Target: a density of 6.04 g/cm³ for Sc2AlBiO6 (R3), with a tolerance of 0.01 g/cm³. The setting to vary is the biaxial strain in the (0001) plane, and the calculations use PBEsol in VASP 6.6.1. We can only run the calculations at -2, -1, 0, +1 and +2 %.

First setting: 0 %. Result: 6.11 g/cm³. So far the result is too high. We know that stretching a crystal usually lowers its density, so the next run uses +1 %. It gives 6.04 g/cm³. This is within the tolerance, so the search ends here.